**Screening crystals that contain sulfur for a target Young's modulus**

Which of 12 crystals that contain sulfur has a Young's modulus of 43 GPa, within 2 GPa? We calculate the Young's modulus one candidate at a time with rev-vdW-DF2 in VASP.

Earlier calculations give the volume per atom of each candidate:

```json
[
  {"candidate": "Mg2In2Te2S3", "structure": "P-3m1", "volume per atom (Å³)": 26.3},
  {"candidate": "WS2", "structure": "R3m", "volume per atom (Å³)": 17.9},
  {"candidate": "W3TeSe2S3", "structure": "Cm", "volume per atom (Å³)": 20.1},
  {"candidate": "Ga3InS4", "structure": "Cm", "volume per atom (Å³)": 22.8},
  {"candidate": "NbWSe2S2", "structure": "P3m1", "volume per atom (Å³)": 20.0},
  {"candidate": "PbS", "structure": "NiAs type", "volume per atom (Å³)": 26.8},
  {"candidate": "ZrPtSe2S2", "structure": "Pm", "volume per atom (Å³)": 21.8},
  {"candidate": "MoS2", "structure": "P6_3/mmc", "volume per atom (Å³)": 17.8},
  {"candidate": "WMoS4", "structure": "P-6m2", "volume per atom (Å³)": 17.9},
  {"candidate": "MoTeS", "structure": "P6_3mc", "volume per atom (Å³)": 21.1},
  {"candidate": "ZrPt2S6", "structure": "P-31m", "volume per atom (Å³)": 20.9},
  {"candidate": "VS2", "structure": "CdI2 type", "volume per atom (Å³)": 16.7}
]
```

Earlier results for crystals that contain sulfur show that a larger volume per atom mostly goes with a lower Young's modulus, which guides the choice.

We start with Ga3InS4, whose Young's modulus comes out as 48 GPa.

Too high. A larger volume per atom is needed, so Mg2In2Te2S3 (volume per atom 26.3 Å³) is calculated, giving 43 GPa.

This crystal is the one sought, and the search ends.